To find which of 14 crystals of space group P3m1 reaches a band gap of 1.5 eV, to within 0.1 eV, the candidates go through PW91 calculations in GPAW 26.7.0 one at a time.

What is known in advance is the mean atomic mass of each candidate, given in the following table.

```
candidate  mean atomic mass (u)
AlCuAg                     66.1
InCuAuSb                  124.3
In2AsP                     83.9
YScO3                      36.4
CuAgPt                    122.2
ZnCd3S4                    66.4
ZnHg2SeS2                 101.6
AlBAs2                     46.9
TaSiC2                     58.3
AlGa2P3                    43.2
AlGa2As3                   65.2
AlGa2N3                    34.7
ZrSiC2                     35.8
GaAuAsP                    93.1
```

Within crystals of space group P3m1, earlier results link a higher mean atomic mass to a smaller band gap in most cases. That link steers the choice.

First up is TaSiC2, which gives 0.0 eV. The value falls short, which calls for a lower mean atomic mass. Next comes AlGa2N3, with 34.7 u, and it yields 2.1 eV. A linear estimate from the last two results points to a mean atomic mass near 41.4 u. The closest remaining candidate is AlGa2P3, with 43.2 u, and its result is 1.7 eV. If the last two results are joined by a straight line, the target falls at a mean atomic mass of roughly 47.5 u. Of the remaining crystals, AlBAs2 (46.9 u) is nearest, and it yields 0.2 eV. After four runs, the search stops here. The pattern in the data, together with the rule behind the search, places the wanted mean atomic mass somewhere between 43.2 u and 46.9 u. None of the remaining candidates lies in that interval, and the best result so far is 1.7 eV, for AlGa2P3.